Finding the biaxial strain in the (110) plane at which BaSnO3 (cubic perovskite) attains a chosen minimum direct gap

Using PBEsol in VASP, I searched for the biaxial strain in the (110) plane at which the calculated minimum direct gap of BaSnO3 (cubic perovskite) equals 0.953 eV to within 0.040 eV. Calculations can be carried out only at the following settings: -2.4, -1.2, 0, +1.2 and +2.4 %.

I began at 0 % and obtained 1.216 eV. The result is too high, but one point cannot show the direction of change, so I added a run at -2.4 %. This gave 1.459 eV. The last two runs, joined by a straight line, point to about +2.6 %. At +2.4 %, the closest available setting, I obtained 0.689 eV. From a linear estimate through the last two points, the target should lie at roughly +0.8 %. I chose +1.2 % as the nearest available setting, which gave 0.953 eV. This is close enough to 0.953 eV to fall within the tolerance, so no further runs were needed.

The table below lists all the runs described above in the order in which I carried them out.

```
strain (%)	minimum direct gap (eV)
0	1.216
-2.4	1.459
2.4	0.689
1.2	0.953
```